The goal is a density of 6.015 g/cm³ for AlInO3 (P6_3/mmc), give or take 0.010 g/cm³. The question is what pressure gets there. We use PBEsol+D3(BJ) calculations in SIESTA to find out. Runs were possible at a fixed set of settings only. These were 0, 3, 6 and 9 GPa.

The search begins at 6 GPa, with a result of 5.941 g/cm³. The current value is too low. Here the physics helps, since pressure raises the density. The next setting is therefore 9 GPa. It gives 6.017 g/cm³. The target is reached, and the search ends after two runs.